The question is which of these 10 crystals of the CsCl type has a degree of spin polarisation near the Fermi level of 67.71 %, within 2.00 %. The degree of spin polarisation near the Fermi level is calculated with PBE in GPAW 26.7.0, one candidate at a time.

The table lists the volume per atom for each candidate, as obtained in earlier calculations.

| candidate | volume per atom (Å³) |
|---|---|
| MnAl | 12.807 |
| MnHg | 18.023 |
| VFe | 12.059 |
| CoPd | 13.551 |
| MnCd | 17.720 |
| ScV | 19.553 |
| FePt | 14.345 |
| ZrCo | 16.302 |
| HfV | 18.462 |
| CoCu | 11.487 |

For crystals of the CsCl type, earlier results link a larger volume per atom to a lower degree of spin polarisation near the Fermi level in most cases. This is used to pick the next candidate.

1. The search begins with MnCd, which gives 61.87 %.
2. Too low. The next candidate is ZrCo, whose volume per atom is smaller at 16.302 Å³, and it gives 33.72 %.
3. This run on ZrCo did not follow the expected trend, so the volume per atom is not the only thing that counts. The search continues. Since the value falls short, a candidate with a smaller volume per atom comes next. That is VFe (12.059 Å³), which gives 59.79 %.
4. That is too low, so the next pick has a smaller volume per atom: CoCu, with 11.487 Å³. It gives 67.85 %.

That result is within the tolerance of the target, so this is the crystal the search was after.